Which biaxial strain in the (0001) plane gives GaIn4As2P3 (R3m) a strain normal to the plane of 1.1 %? A result within 0.1 % counts as a hit. Runs are made with PET-MAD-S 1.6 in UPET 0.3.1. The runs are limited to -2.4, -1.2, +1.2 and +2.4 %.

We start at −2.4 %. The result is 1.4 %. The result so far is too high. We know that a crystal that is stretched in a plane usually gets thinner across it. So the next run uses +1.2 %. It gives −0.7 %. The target lies between the results at −2.4 % and +1.2 %. So the next run is at −1.2 %, between the two. It gives 0.7 %. The target, 1.1 %, falls between the results for −2.4 % and −1.2 %. No setting lies between these two. Neither result is close enough. The best available is −2.4 %, which gives 1.4 %. Linear interpolation puts the target at about −1.9 %.